The question for this part of the work was at what shear strain between [001] and [100] the minimum direct gap of GePbSeS (Pmn2_1) comes to 0.490 eV, within 0.007 eV. We answered it with PBE calculations in VASP. Structural relaxation had already been carried out with PBEsol before these values were calculated. The calculations could only be carried out at 0, +1.5, +3 and +4.5 %, so the answer has to be read from these settings.

A first run at +1.5 % yielded 0.434 eV. Since the value was below the target and one run alone gave no indication of direction, we tried +3 % next and obtained 0.488 eV. This lies within the tolerance, so the search ended here after two runs.